A worked search: matching a target bulk modulus among crystals that contain magnesium

Our question: among 16 crystals that contain magnesium, which one has a bulk modulus of 178 GPa, to within 4 GPa? Each candidate is calculated separately with PBEsol in the unnamed code.

The table below lists the formation energy of each candidate, taken from earlier calculations.

| candidate | structure | formation energy (eV/atom) |
|---|---|---|
| NaMgBO3 | C2/c | -2.4479 |
| MgZnCd2Se4 | Amm2 | -0.7425 |
| MgWS4 | P2/c | -0.6657 |
| MgZn3C4N8 | R-3m | -0.1878 |
| LiMg2GaS4 | I-42m | -1.2299 |
| LaMg7 | P4/mmm | -0.0343 |
| MgCr2O4 | I4_1/amd | -2.2427 |
| MgPbO3 | R3c | -1.6646 |
| MgCdHg3Se5 | Imm2 | -0.4733 |
| Mg2GaCuSe4 | I-42m | -0.8069 |
| MgZn2CdO4 | Amm2 | -1.6046 |
| Mg2ZnCdO4 | P3m1 | -1.9224 |
| Y3MgN | Pm-3m | -0.7864 |
| MgCdSeS | Cm | -0.9559 |
| Na4Mg4SbP3 | Cm | -0.3970 |
| MgBeGe2As4 | I-4 | -0.1572 |

Among crystals that contain magnesium, earlier results show that the bulk modulus is mostly lower when the formation energy is higher. This guides our choice of candidate. First up is MgCdHg3Se5, for which we obtain 50 GPa. The result is below the target. Following the rule of thumb, we move to a lower formation energy and choose MgCr2O4 (-2.2427 eV/atom), which gives 180 GPa. This crystal matches the target closely enough, and the search is complete.